A crystal with a wanted band gap among crystals that contain tin

Problem: which of 12 crystals that contain tin has a band gap of 4.12 eV, within 0.10 eV? The band gap is calculated for one candidate at a time with HSE06@PBE in GPAW. Structural relaxation was not part of these runs: it had been done before with rev-vdW-DF2. The candidates, with their known mean atomic mass, are:

| candidate | structure | mean atomic mass (u) |
|---|---|---|
| GeSnTeS | Pmc2_1 | 88 |
| MgSnF4 | Pmn2_1 | 37 |
| NbSn2SbO6 | Pmm2 | 55 |
| Ge7SnSe6S2 | Pm | 73 |
| Ge3SnSe2S2 | Imm2 | 70 |
| GeSnPI | Pmn2_1 | 87 |
| CdSn3O4 | Cm | 67 |
| CdSnO2 | P4/nmm | 66 |
| GeSn7O8 | Cm | 64 |
| GeSnO2 | Pma2 | 56 |
| GeSnBi4S8 | C2/m | 92 |
| ZnSn2F6 | Immm | 46 |

Here we rely on earlier results for crystals that contain tin, in which a higher mean atomic mass mostly goes together with a smaller band gap.

1. A first calculation on GeSn7O8 returns 2.12 eV.
2. Too low, then. Next is MgSnF4, whose mean atomic mass of 37 u is lower, and it yields 4.76 eV.
3. The last two results, joined by a straight line, point to a mean atomic mass of about 44 u. Nearest among those left is ZnSn2F6 (46 u), which yields 4.15 eV.

This is the crystal we were looking for, so the search ends.